A search among crystals of two elements for a given Debye temperature

We searched among 10 crystals of two elements for one with a Debye temperature of 414 K, within 30 K, calculating the Debye temperature with vdW-DF-cx in SIESTA for one candidate at a time.

The table below lists the volume per atom of each candidate, as known from earlier calculations.

| candidate | structure | volume per atom (Å³) |
|---|---|---|
| GeS2 | I-42d | 22.6 |
| AlN | wurtzite | 10.6 |
| CaS | rock salt | 22.7 |
| GaN | wurtzite | 11.7 |
| LuAu | CsCl type | 21.0 |
| TaIr3 | Cu3Au type | 14.8 |
| ZnS | P6_3mc | 19.4 |
| SiC | P6_3mc | 10.6 |
| ReMo2 | Fmmm | 15.3 |
| SeS | C2 | 22.5 |

Among crystals of two elements, earlier results indicate that a larger volume per atom is mostly accompanied by a lower Debye temperature. This relation was used to select the next candidate. The initial calculation, for ZnS, gives 302 K. The value falls short of the target, and we therefore selected TaIr3, whose volume per atom of 14.8 Å³ is smaller. Its calculation gives 440 K. This candidate is accordingly the crystal in question, which brought the search to an end.